### A search for density of states near the Fermi level among crystals that contain titanium

Here we search 11 crystals that contain titanium for a density of states near the Fermi level of 0.386 states/eV per atom, to within 0.040 states/eV per atom. Each candidate is calculated in turn with PBEsol, using Quantum ESPRESSO 7.5.

For every candidate, earlier calculations provide the mean nearest-neighbour distance, listed below.

```json
[
  {"candidate": "TiNi", "structure": "CsCl type", "mean nearest-neighbour distance (Å)": 2.57},
  {"candidate": "TiNbCN", "structure": "I4_1md", "mean nearest-neighbour distance (Å)": 2.13},
  {"candidate": "Zr3TiN4", "structure": "R-3m", "mean nearest-neighbour distance (Å)": 2.22},
  {"candidate": "Hf2TiNbN4", "structure": "R3m", "mean nearest-neighbour distance (Å)": 2.18},
  {"candidate": "Sr2TiMoO6", "structure": "I4/m", "mean nearest-neighbour distance (Å)": 2.11},
  {"candidate": "TiW4", "structure": "R-3m", "mean nearest-neighbour distance (Å)": 2.70},
  {"candidate": "TiRu6Mo", "structure": "P-6m2", "mean nearest-neighbour distance (Å)": 2.65},
  {"candidate": "TiTa2Si6", "structure": "C222", "mean nearest-neighbour distance (Å)": 2.55},
  {"candidate": "TiIrO4", "structure": "Cmmm", "mean nearest-neighbour distance (Å)": 1.97},
  {"candidate": "TiMoN2", "structure": "Pmm2", "mean nearest-neighbour distance (Å)": 2.13},
  {"candidate": "Li2TiNiS4", "structure": "P2/m", "mean nearest-neighbour distance (Å)": 2.36}
]
```

The choice is guided by a trend seen earlier for crystals that contain titanium: those with a larger mean nearest-neighbour distance tend to have a higher density of states near the Fermi level.

We start with TiNbCN. Its density of states near the Fermi level comes out at 0.343 states/eV per atom. That is too low, so a crystal with a larger mean nearest-neighbour distance is next: Hf2TiNbN4, whose mean nearest-neighbour distance is 2.18 Å. It gives 0.370 states/eV per atom. This crystal fits the target, and the search ends here.